## Matching a target maximum zone-centre phonon frequency without LO shift within crystals of space group P2/m

The task is to find, among 13 crystals of space group P2/m, one with a maximum zone-centre phonon frequency without LO shift of 183 cm⁻¹ ± 6 cm⁻¹. The candidates are calculated one after another with PBE+D3(BJ) in VASP 6.6.1. The table below gives the volume per atom of every candidate, taken from earlier calculations.

```
candidate	volume per atom (Å³)
InAgI4	34.7
MgCdCl4	23.6
PtSnS4	20.0
PtSnSe2S2	21.6
NiSbTe4	25.9
TiPtS4	18.2
Hf3PtS8	20.8
CaZnCl4	24.3
TaAlTe4	27.1
MgZnBr4	25.7
MgZnCl4	21.6
GeSeS	20.8
ScAgCl4	24.7
```

For crystals of space group P2/m, earlier results suggest that a larger volume per atom usually comes with a lower maximum zone-centre phonon frequency without LO shift, so the choice follows that trend. For TiPtS4, chosen first, the result is 342 cm⁻¹. A candidate with a larger volume per atom should bring the value down. The next one is NiSbTe4, whose volume per atom is 25.9 Å³, and it gives 186 cm⁻¹. This matches the target of 183 cm⁻¹ within the tolerance. The crystal sought has been found.